### Dependence of the in-plane stress of Co (hcp) on the biaxial strain in the (0001) plane

Calculations with PW91, performed in VASP, are used to find the biaxial strain in the (0001) plane at which Co (hcp) has an in-plane stress of -5.71 GPa, allowing a deviation of 0.90 GPa. Calculations are available only at the settings -1.6, -0.8, +0.8 and +1.6 %.

Starting at +1.6 %, the calculation produces 6.92 GPa. It is established that more stretching needs more tensile stress. Since the value so far is too high, the search moved to -0.8 %, where the calculation gave -4.02 GPa.

Since the previous step was in the right direction but too short, the search goes further, to -1.6 %, where the result is -8.42 GPa. No setting satisfies the tolerance in this case. The results for -1.6 % and -0.8 %, which are neighbours among the available settings, bracket the target of -5.71 GPa without either coming close enough. The best of them is -0.8 %, with -4.02 GPa. On a straight line between the two results, the target corresponds to about -1.11 %.